To find, among 11 scandium-doped crystals, the one with a maximum gap near the Fermi level of 3.700 eV, within 0.100 eV, I calculated the candidates one by one using r2SCAN+D3(BJ) in the unnamed code.

Earlier calculations give the distance to the site's neighbours for every candidate, and I have collected these in the following table.

| candidate | crystal structure | defect | mean distance to neighbours (Å) |
|---|---|---|---|
| SnS2 | P6_3mc | Sc-doped, cell of 24 atoms | 2.5743 |
| GaSb | zinc blende | Sc-doped, cell of 32 atoms | 2.8000 |
| MoSe2 | P6_3/mmc | Sc-doped, cell of 24 atoms | 2.6024 |
| Ba2ZrO4 | I4/mmm | Sc-doped, cell of 35 atoms | 2.1075 |
| InSb | zinc blende | Sc-doped, cell of 32 atoms | 2.8268 |
| LiTaO3 | R3c | Sc-doped, cell of 70 atoms | 2.0706 |
| BaTiO3 | P4mm | Sc-doped, cell of 40 atoms | 2.1031 |
| Sr2LaRuO6 | R-3 | Sc-doped, cell of 40 atoms | 2.1273 |
| InSe | P6_3/mmc | Sc-doped, cell of 32 atoms | 2.6605 |
| SnSe2 | CdI2 type | Sc-doped, cell of 27 atoms | 2.7148 |
| ZrHf3Se3S5 | Cm | Sc-doped, cell of 24 atoms | 2.6074 |

Since earlier results for scandium-doped crystals show that a larger distance to the site's neighbours mostly comes with a smaller maximum gap near the Fermi level, I let this guide the choice. For Sc-doped SnS2, the first one I calculated, the result was 1.077 eV. Since the result was below the target, I moved to Sc-doped LiTaO3, with a smaller distance to the site's neighbours of 2.0706 Å, and got 3.699 eV. This is therefore the crystal the search was meant to find, reached after two runs.